For Ga4Te3Se (P3m1), the share of Se replaced by S was sought at which the mean nearest-neighbour distance equalled 2.5363 Å to within 0.0007 Å. The mean nearest-neighbour distance was calculated with PBE+D3(BJ) using the unnamed plane-wave code. The calculations were restricted to 0, 33.3, 66.7 and 100 %, and no other settings were available.

The first run, at 33.3 %, gave 2.5292 Å.
This was lower than the target. A single result did not show in which direction to move, so the calculation was repeated at 100 %, which gave 2.5220 Å.
Since the previous step moved away from the target, the setting was changed to 0 %, on the opposite side. The result was 2.5359 Å.
As this was within the tolerance, the search stopped at that point.